The target is a band gap of 0.751 eV for Mo2SeS3 (P3m1), with a tolerance of 0.010 eV. Runs with LDA in SIESTA are made at different values of the biaxial strain in the (0001) plane until it is met. The atomic positions and cell shapes had been optimised with rev-vdW-DF2 in advance. Runs can be carried out at -0.8, 0, +0.8 and +1.6 %, and at no other setting.

The first setting tried is +0.8 %. It gives 0.639 eV. The result lies below the target. A single run gives no direction, so the next run is at +1.6 %. This yields 0.486 eV. A linear estimate from the last two results points to about +0.21 %. The closest setting that can be used is 0 %. It yields 0.748 eV. This lies within the tolerance of the target, and the search ends.